The elastic constant C13 of crystals of four elements and the search for a wanted value

The task is to find one of 9 crystals of four elements whose elastic constant C13 is 201.7 GPa, within 7.0 GPa. The elastic constant C13 is obtained from calculations with PET-OMAD-S in UPET, made for a single candidate at a time. For each of the candidates, the mean nearest-neighbour distance has been determined in previous calculations. The values are as follows.

```
candidate    structure  mean nearest-neighbour distance (Å)
Ti3V3Al2C4        P3m1                                 2.15
CaPb2BiAs         P3m1                                 3.06
Zn6Cd2SeS7        P3m1                                 2.35
CuAg3Au2Sn6        R-3                                 2.72
TaW4CN4          P-6m2                                 2.18
AlGaBP3           P3m1                                 2.16
TiTaAl5W        P4/mmm                                 2.74
KAu3IN            P3m1                                 2.39
ZrHf2TaN4         R-3m                                 2.22
```

Earlier results for crystals of four elements show that those with a larger mean nearest-neighbour distance mostly have a lower elastic constant C13. This guides the choice among the candidates.

1. A first calculation, for TaW4CN4, gives 250.7 GPa.
2. Being too high, this points towards a larger mean nearest-neighbour distance. The candidate Zn6Cd2SeS7, with a mean nearest-neighbour distance of 2.35 Å, gives 43.7 GPa.
3. Taking the last two results as lying on a straight line, one expects the target near a mean nearest-neighbour distance of 2.22 Å. We therefore calculate ZrHf2TaN4, whose mean nearest-neighbour distance of 2.22 Å is the closest left, and obtain 201.1 GPa.

That agrees with 201.7 GPa within the tolerance, so this crystal is the one we were looking for.